Finding the biaxial strain in the (10-10) plane that gives ZnS (wurtzite) a chosen band gap

For ZnS (wurtzite), the task is to locate the biaxial strain in the (10-10) plane that gives a band gap of 2.179 eV, with a tolerance of 0.010 eV. The runs are done with PBEsol in VASP 6.6.1. The calculations can only be run at the following settings: -0.75, 0, +0.75 and +1.5 %.

We start at 0 % and obtain 2.155 eV. This value lies below the target. One run alone does not tell us in which direction to go, so we try -0.75 % next and obtain 2.182 eV.

With this value inside the tolerance, the search is complete after two runs. Between the runs, an interpolation places the exact value of 2.179 eV at about -0.667 %.